We seek, among 16 crystals that contain vanadium, a crystal with a density of 5.2 g/cm³. A deviation of 0.3 g/cm³ is accepted. Each candidate is calculated separately with PET-OMat-S, using UPET. The table gives the mean atomic mass of each candidate. These values are known in advance.

\begin{tabular}{lr}
\hline
candidate & mean atomic mass (u) \\
\hline
TiNbVN3 (Imm2) & 38.96 \\
Zr2VCN2 (P-3m1) & 45.57 \\
V2O5 (Pmm2) & 25.98 \\
Ba2TiVS6 (P-3m1) & 56.58 \\
HfV3O8 (C222) & 38.28 \\
NbV2WSi8 (Pmmm) & 50.28 \\
V4CN3 (Pm-3m) & 32.23 \\
TaV2W (Heusler) & 116.67 \\
ZrHf2V2O10 (R3m) & 47.34 \\
VW (CsCl type) & 117.39 \\
VMnB8 (P2/m) & 19.24 \\
ZrTi2VSi4 (Pmmm) & 43.78 \\
NbVIr2O8 (Cmm2) & 54.69 \\
Ta2V2Si7Ge (Imm2) & 61.08 \\
LaYV2O6 (P4/mmm) & 42.57 \\
Ti2VSi3 (Amm2) & 38.49 \\
\hline
\end{tabular}

Earlier results for crystals that contain vanadium show a pattern. Those with a higher mean atomic mass mostly have a higher density. This guides the choice of candidates. A first calculation, for NbV2WSi8, gives a density of 6.1 g/cm³. Too high. We move to a lower mean atomic mass and select LaYV2O6, with 42.57 u. There the value is 5.8 g/cm³. A straight line through the last two results puts the target at a mean atomic mass of about 27.15 u. Of the remaining candidates, V2O5 comes nearest, at 25.98 u. It gives 3.9 g/cm³. On a linear estimate, the target corresponds to a mean atomic mass of about 37.33 u. The nearest remaining candidate is HfV3O8, with a mean atomic mass of 38.28 u. It yields 5.3 g/cm³. With this result the target is met. The search ends here.